**Finding the pressure that gives InAlSb2 (R3m) a chosen maximum zone-centre phonon frequency without LO shift**

For InAlSb2 (R3m), the maximum zone-centre phonon frequency without LO shift depends on the pressure. We look for the setting that gives 294.1 cm⁻¹, within 0.8 cm⁻¹, using MACE-MPA-0 in MACE. Not every setting can be computed. The runs are limited to 0, 0.5, 1, 1.5 and 2 GPa.

Our first run is at 0 GPa. It yields 289.4 cm⁻¹. The opening run, at one extreme of the settings, fell short of the target. Because of this, only settings on one side are left. We try 0.5 GPa next and obtain 293.7 cm⁻¹. This meets the target of 294.1 cm⁻¹ within the tolerance. The search took two runs.